Among 11 crystals that contain tantalum, we look for one with a density of states near the Fermi level of 0.425 states/eV per atom ± 0.030 states/eV per atom. Candidates are calculated one by one with PBE in FLEUR MaX-R8.1. The mean atomic mass of each candidate is already known:

| candidate | structure | mean atomic mass (u) |
|---|---|---|
| Ba2ZrTaO6 | P4/mmm | 64.28 |
| HfTa3Si2Ge2 | Pm | 115.35 |
| TaFe3 | Fm-3m | 87.12 |
| Ta3VSi4 | Pmm2 | 88.27 |
| Ta2SiN | P4/mmm | 101.00 |
| Ta3NbP4 | Pmmm | 94.96 |
| Ta3Ge | Pm-3n | 153.87 |
| Ta3V | Cmmm | 148.45 |
| Ta3VMoC5 | R3m | 74.98 |
| TaSiAs | P4/nmm | 94.65 |
| TaSnS2 | P6_3/mmc | 90.94 |

In earlier results for crystals that contain tantalum, mean atomic masses and densities of states near the Fermi level mostly rise together. A higher mean atomic mass thus suggests a higher density of states near the Fermi level. The first candidate is Ba2ZrTaO6. Its density of states near the Fermi level comes out as 0.198 states/eV per atom. The result is below the target. A higher mean atomic mass is needed, so Ta3VMoC5 (74.98 u) comes next and gives 0.448 states/eV per atom. That is the crystal we were looking for, found after two runs.